Determination of the pressure yielding a specified lattice parameter a for AuSn (NiAs type)

Calculations with PBE+D3(BJ) in CP2K were used to find the pressure at which AuSn (NiAs type) attains a lattice parameter a of 4.3350 Å, within 0.0050 Å. Runs are restricted to the settings 0, 2, 4 and 6 GPa.

The search was begun at 0 GPa, where 4.3728 Å was obtained. The result up to this point was too high. This, together with the fact that pressure usually shortens the lattice parameters, led to 2 GPa being calculated next, and 4.3367 Å was obtained. The target of 4.3350 Å was thus met within the tolerance, and no further runs were made.